**Locating, among crystals of space group P4/mmm that contain germanium, a crystal of given Young's modulus**

Among 10 crystals of space group P4/mmm that contain germanium, I looked for one with a Young's modulus of 73.0 GPa within 5.0 GPa, calculating the Young's modulus with PET-OMat-S in UPET 0.3.1 for one candidate at a time. The volume per atom of every candidate is known from earlier calculations and is given in the following table.

```
candidate   volume per atom (Å³)
LaCoNiGe2                 17.415
Cs2GePbCl6                34.328
Al3Ni5Ge2                 12.389
SrLaPd4Ge4                20.144
Ru2SiGe                   13.306
Mn6GePb                   13.182
NiRuGe2                   13.546
GeSnS2                    22.672
Mn6SiGe                   11.966
Fe6CoGe                   11.684
```

Among crystals of space group P4/mmm that contain germanium, a larger volume per atom has in earlier calculations mostly gone together with a lower Young's modulus, and I relied on this to choose the next candidate. The first candidate was Mn6GePb, for which I obtained a Young's modulus of 150.9 GPa. That is too high. Moving to a larger volume per atom, I calculated SrLaPd4Ge4, whose volume per atom is 20.144 Å³, and found 81.0 GPa. A straight line through the last two results puts the target at a volume per atom of about 20.941 Å³. Of the remaining candidates, GeSnS2 comes closest, at 22.672 Å³, and it gave 69.8 GPa. The crystal thus meets the criterion, and the search was complete after three runs.